**A search among crystals of space group P31m for a given elastic constant C12: progress report**

The question is which of 14 crystals of space group P31m has an elastic constant C12 of 59.3 GPa, within 1.0 GPa. We calculate the elastic constant C12 with Stillinger-Weber in LAMMPS 22 Jul 2025, one candidate at a time. Previous calculations supply the mean nearest-neighbour distance of each candidate. They are summarised in the following table.

```
candidate      mean nearest-neighbour distance (Å)
Zn3Hg3TeSe2S3                               2.4459
Cd5HgSeS5                                   2.5343
Zn6Te5Se                                    2.5659
Cd6TeSe3S2                                  2.5881
Cd6TeS5                                     2.5479
Zn3Hg3TeSe3S2                               2.4724
Hg6TeS5                                     2.5551
Zn6Te3SeS2                                  2.4528
ZnCd5SeS5                                   2.4683
Hg6Te3SeS2                                  2.6195
ZnHg5Te6                                    2.7340
Zn3Cd3TeSe3S2                               2.4704
Zn6Te5S                                     2.5226
Zn6TeS5                                     2.3792
```

We let earlier results guide the search. For crystals of space group P31m, those with a larger mean nearest-neighbour distance have mostly shown a lower elastic constant C12.

1. The search begins with Zn6Te5Se, with an elastic constant C12 of 46.2 GPa.
2. The target lies higher, so we went to a crystal with a smaller mean nearest-neighbour distance: Zn3Cd3TeSe3S2, at 2.4704 Å, which gives 43.2 GPa.
3. The result for Zn3Cd3TeSe3S2 moved away from the target, against the rule of thumb, so the mean nearest-neighbour distance is not all that counts. Since the value is too low, we picked Zn6TeS5, which has a smaller mean nearest-neighbour distance of 2.3792 Å. The result is 58.9 GPa.

This crystal is the one we were looking for, so the search stops here.